Using MACE 0.3.16 with MACE-MPA-0, runs at several settings were made to find the strain along [001] under uniaxial stress at which the volume per atom of Fe3Ni5Pt4 (Pmmm) is 13.07 Å³, within 0.01 Å³. Only the settings -1.2, 0, +1.2 and +2.4 % were available for the runs.

I started with a run at +1.2 %, which gives 13.02 Å³.

It is known that stretching a crystal usually gives it more volume. As the current value was too low, this pointed towards +2.4 %, and that run returned 13.07 Å³.

That is within the tolerance, so this run concluded the search.